This page records a search for the thickness of a film with (11-20) faces that brings the electron affinity of ZnCdO2 (R3m) to 4.989 eV (tolerance 0.020 eV), using PBEsol as implemented in GPAW. Calculations are available only at 5, 6.7, 8.4 and 10.1 Å.

At 10.1 Å, the initial calculation yields 5.084 eV. The value from the first run, taken at an end of the range, was too high. Since the search cannot go further in that direction, it proceeds to 8.4 Å, where the value is 4.983 eV. This agrees with the target of 4.989 eV within the tolerance, and the search ends after two runs.